Among 10 crystals of space group F-43m, the aim is a band gap of 0.8 eV (tolerance 0.2 eV). Candidates are calculated one by one using HSE06 in VASP. Before the calculations, each crystal structure was relaxed with PBEsol. The table lists each candidate with its known mean atomic mass.

| candidate | mean atomic mass (u) |
|---|---|
| BaSrZrTiO6 | 46 |
| LaTiAlGeO6 | 38 |
| MgGa4CdO8 | 39 |
| BaSrTiSnO6 | 49 |
| LaTiAlPbO6 | 52 |
| ZrSiO4 | 31 |
| TiZnGaIr | 94 |
| KVAgF6 | 35 |
| In2SbAs | 107 |
| LaTiAlSnO6 | 43 |

For crystals of space group F-43m, a smaller band gap has mostly been found together with a higher mean atomic mass, and the selection relies on this.

Starting with BaSrTiSnO6, we obtain a band gap of 4.7 eV. Since the value lies above the target, we choose In2SbAs, a crystal with a higher mean atomic mass (107 u). It returns 0.0 eV. A linear estimate from the last two results places the target near a mean atomic mass of 97 u. The closest remaining candidate, TiZnGaIr at 94 u, yields 0.7 eV. TiZnGaIr gives 0.7 eV, which meets the target of 0.8 eV. In total, three runs were needed.